The question is which of 8 crystals with the cubic perovskite structure has an effective electron mass within 0.01 mₑ of 0.21 mₑ. PBEsol calculations in GPAW are done for one candidate at a time.

Earlier calculations provide the band gap for all candidates, as listed below.

\begin{tabular}{lr}
\hline
candidate & band gap (eV) \\
\hline
SrTiO3 & 1.85 \\
SrHfO3 & 3.67 \\
NaMgF3 & 5.98 \\
KCdF3 & 2.89 \\
KSnF3 & 1.43 \\
BaHfS3 & 0.52 \\
SrZrO3 & 3.30 \\
CaHfO3 & 3.60 \\
\hline
\end{tabular}

The choice was guided by earlier results for crystals with the cubic perovskite structure, in which a larger band gap mostly comes with a larger effective electron mass.

The first candidate is SrHfO3, with an effective electron mass of 0.47 mₑ.

The value exceeds the target. Next is BaHfS3, whose band gap is smaller, at 0.52 eV. The result is 0.21 mₑ.

This crystal is therefore the one that was looked for.